The question here is which biaxial strain in the (100) plane brings the density of AlGaInP3 (Cm) to 3.75 g/cm³ within 0.01 g/cm³. It is answered with r2SCAN calculations in VASP. The choice is limited to -1.6, -0.8, 0, +0.8 and +1.6 %, because runs were possible only at these settings.

Starting at 0 % gives a value of 3.83 g/cm³. Up to this point the value was too high. It is known that stretching a crystal usually lowers its density, so the search moved to +0.8 % and obtained 3.79 g/cm³. A straight line through the last two runs reaches the target at about +1.60 %. The nearest available setting is +1.6 %, which gives 3.75 g/cm³. This is within the tolerance, so the search ended after three runs.